I looked for a crystal among 12 crystals of space group P4/mmm with a density of 7.064 g/cm³, give or take 0.300 g/cm³. Each candidate was calculated in turn with PBEsol in VASP. This table gives the mean atomic mass of each candidate, known before the search.

| candidate | mean atomic mass (u) |
|---|---|
| ZrHfRu4Si4 | 79 |
| CaTi2SnO6 | 35 |
| La2NbZnO6 | 53 |
| Sr2HfMnO6 | 50 |
| InCu2Au | 110 |
| Co3Ir | 92 |
| SrZrTeO2 | 68 |
| MgZr2N3Cl | 41 |
| GdBi2ClO4 | 84 |
| InTlBi2 | 184 |
| InTlP2 | 95 |
| LaSnB12 | 28 |

The choice follows a trend seen earlier among crystals of space group P4/mmm, where a higher mean atomic mass mostly goes with a higher density.

I began with SrZrTeO2 and got 5.391 g/cm³. Since the result is below the target, I picked InTlP2, with a higher mean atomic mass of 95 u. Its result is 6.965 g/cm³. This is the crystal I was looking for, so the search ends here.